### Picking one of the crystals of space group P4/mmm that contain platinum by its density

The goal is to find which of 13 crystals of space group P4/mmm that contain platinum has a density of 10.859 g/cm³, within 0.400 g/cm³. The density is calculated with SevenNet-l3i5 in SevenNet 0.13.0, one candidate at a time.

Each candidate has a known mean atomic mass. These values are given below.

```
candidate  mean atomic mass (u)
AlCuPt2                  120.17
Co2NiPt                   92.91
Al6Co2Pt                  52.76
Al4CuPt                   61.09
Zr2CuPt                  110.27
FeCo6Pt                   75.57
Nb2CuPt                  111.11
Fe2PtIr                  124.75
Al4Ni3Pt                  59.89
Na2ZnPt                   76.61
Ti2CuPt                   88.59
Hf2CuPt                  153.90
FePt                     125.46
```

Among crystals of space group P4/mmm that contain platinum, a higher mean atomic mass mostly goes with a higher density. This is known from earlier results. It helps us choose the next candidate.

First, Hf2CuPt is calculated. The result is 14.379 g/cm³.

The last result is above the target. So I looked for a lower mean atomic mass. Fe2PtIr has a mean atomic mass of 124.75 u and gives 15.075 g/cm³.

The result for Fe2PtIr is further from the target than before. The rule of thumb predicted the opposite. So the mean atomic mass does not explain everything. The search continues from here. Since the value is too high, the search moves to a lower mean atomic mass. The next candidate is Co2NiPt, with 92.91 u. It gives 12.656 g/cm³.

From the last two results, a straight line points to a mean atomic mass near 69.26 u. Among those left, FeCo6Pt has the closest value, 75.57 u. The calculation gives 10.841 g/cm³.

The target of 10.859 g/cm³ is met within the tolerance. The search over crystals took four runs.